The question was what biaxial strain in the (110) plane brings the minimum direct gap of KCl (rock salt) to 4.98 eV, give or take 0.01 eV. I searched for the answer with PBEsol in the unnamed code. Any run I do has to be at one of -2, -1, 0, +1 and +2 %, as no other settings are possible.

At +1 %, the first result was 5.04 eV. The value was above the target. Since a single run doesn't show the direction, I made a second one at -1 %, which gave 5.13 eV. The last two runs, joined by a straight line, point to about +2.3 %. I went with +2 %, the closest I could do, which gave 4.98 eV. This meets the target of 4.98 eV within the tolerance, and I ended the search after three runs.